The task is to find, among 11 crystals of space group P3m1 that contain carbon, one with a formation energy within 0.0100 eV/atom of 0.1104 eV/atom. Each candidate requires a separate rev-vdW-DF2 calculation in Quantum ESPRESSO.

The mean atomic mass of each candidate, known beforehand, is given in the table.

```
candidate,mean atomic mass (u)
HfGeSnC,95.46
Si7SnC4,30.28
Zr2Mo3Sn2C3,74.38
ZrSiSnC,62.51
Si7PbC4,37.65
NbSi5Ge3C3,40.60
SiGeSn3C3,61.61
ZrGeSnC,73.64
Si2GeSnC2,45.26
Ge3Sn4Pb4C5,98.85
Si4GePb2C5,54.95
```

Earlier results for crystals of space group P3m1 that contain carbon show that those with a higher mean atomic mass mostly have a higher formation energy. This guides the choice of the next candidate.

Calculation begins with ZrGeSnC, which gives 0.3837 eV/atom. Since the value lies above the target, Si2GeSnC2 is chosen for its lower mean atomic mass of 45.26 u. It yields 0.0678 eV/atom. From a straight line through the two latest results, the mean atomic mass sought is about 49.09 u, so Si4GePb2C5, whose mean atomic mass of 54.95 u is nearest among those remaining, is calculated next. It gives 0.3405 eV/atom. For the target of 0.1104 eV/atom, the results so far and the search rule place the mean atomic mass of the wanted crystal between 45.26 u and 54.95 u. None of the untried candidates falls within these bounds. The nearest value found was 0.0678 eV/atom, for Si2GeSnC2.